Tuning the Fermi velocity of CoSi2 (fluorite) by shear strain between [110] and [001]

Calculations with LDA, run in CP2K, were set up to find the shear strain between [110] and [001] at which the Fermi velocity of CoSi2 (fluorite) reached 7.16 ×10⁵ m/s, give or take 0.02 ×10⁵ m/s. Only a fixed set of settings was available for the simulations: 0, +2.25, +4.5 and +6.75 %.

The initial run was made at 0 % and gave 7.58 ×10⁵ m/s. Since the first run, at one end of the settings, had landed too high, the remaining candidates all lay on one side of it. The calculation at +4.5 % followed and returned 7.32 ×10⁵ m/s. Drawing a straight line through the two latest results suggested about +7.3 %. The nearest setting, +6.75 %, gave 7.17 ×10⁵ m/s. This result fell within the tolerance, so no further runs were needed. In all, the search took three runs.